## Target band gap of Ga3AlN4 (P3m1) and the corresponding strain along [0001] under uniaxial stress

The aim is to establish, by G0W0@PBE calculations in VASP 6.6.1, the strain along [0001] under uniaxial stress at which the band gap of Ga3AlN4 (P3m1) equals 3.305 eV to within 0.020 eV. The geometries used here are those obtained from an earlier relaxation with PBE. Calculations can only be run at the following settings: -1, 0, +1 and +2 %.

Starting at -1 %, the value obtained is 3.458 eV. Because the first setting was at the edge of the range and its value was too high, the remaining settings all lie in one direction. 0 % follows and returns 3.358 eV. The change was in the right direction but insufficient, so we went on to +2 %, which gives 3.131 eV. The results at 0 % and +2 % straddle the target. A run at +1 %, in between, gives 3.249 eV. The bracketing settings 0 % and +1 % are neighbours, and neither brings the result within tolerance of the target, which is 3.305 eV. Of the two, 0 % is closer, at 3.358 eV. A linear fit between them meets the target at approximately +0.5 %.

The following table summarises every run, in the sequence in which each was made.

| strain (%) | band gap (eV) |
|---|---|
| -1 | 3.458 |
| 0 | 3.358 |
| 2 | 3.131 |
| 1 | 3.249 |